## Selection by volume per atom within a set of crystals that contain tellurium

To determine which of 12 crystals that contain tellurium has a volume per atom of 22.8 Å³ (tolerance 0.3 Å³), successive PBEsol calculations were performed in VASP 6.6.1, one candidate at a time. Below, the candidates are listed together with their previously known mean atomic mass.

```
candidate,structure,mean atomic mass (u)
Mg3Te2S,Immm,60
Mg2Hg3Te5,Imm2,129
CsTeCN,Pnma,72
Y2TeO2,I4/mmm,67
AlGaHgTe4,I-4,115
ZnPb3Te2Se2,R3m,138
Zn4Te2SeS,R3m,78
Ga5CuTe8,P-42m,102
MgNiTe2,P-4m2,85
Sc2GeTe2Se2,P1,82
K2In2TeSO2,Pmm2,62
Ge4SnTe4Se,Cm,100
```

In previous work on crystals that contain tellurium, crystals with a higher mean atomic mass were found for the most part to have a larger volume per atom. This observation informed the order in which candidates were examined.

ZnPb3Te2Se2 was calculated first, with a volume per atom of 28.2 Å³. To lower the value, a candidate with a lower mean atomic mass was selected. Ga5CuTe8, with 102 u, gave 29.3 Å³. Against expectation, Ga5CuTe8 took the value further from the target. The mean atomic mass therefore does not determine the outcome on its own, and the search proceeded. Since the value was too high, Mg3Te2S was calculated next, its mean atomic mass of 60 u being lower. The result was 22.9 Å³. As the value lies within the tolerance, this is the crystal sought, found after three runs.